We ask at which biaxial strain in the (0001) plane the effective hole mass of WMoSeS3 (P3m1) reaches 0.626 mₑ, within 0.007 mₑ, and answer with GFN1-xTB calculations in tblite 0.8.0. Runs are available at -1, 0, +1 and +2 % and at no other setting.

At 0 %, the first calculation yields 0.671 mₑ.

This is too high, and one run does not show which way to go, so we try −1 % next. It gives 0.734 mₑ.

A straight line through the last two runs reaches the target at about +0.7 %. The nearest available setting, +1 %, gives 0.626 mₑ.

This falls inside the tolerance, and no further run is needed.